## Tuning the Young's modulus of GaIn5Sb5P (Cm) through the share of Sb replaced by As

The question here is at which share of Sb replaced by As the Young's modulus of GaIn5Sb5P (Cm) comes to 55.2 GPa, to within 0.7 GPa. Calculations with SevenNet-l3i5 in SevenNet are used to find it. For this question, results are available only for 0, 20, 60, 80 and 100 %.

We begin at 60 %, which gives 53.1 GPa.
This is too low, and a single run does not tell us which way to go, so we make a second run at 0 %. It gives 40.8 GPa.
We moved the wrong way, and the next run is at 80 %, on the other side. It yields 56.7 GPa.
The search ends without a matching setting. The settings 60 % and 80 % are neighbours, and the target of 55.2 GPa lies between their results, but neither result falls within the tolerance. The closer of the two is 80 %, with 56.7 GPa. A straight line between the two results would reach the target at about 72 %.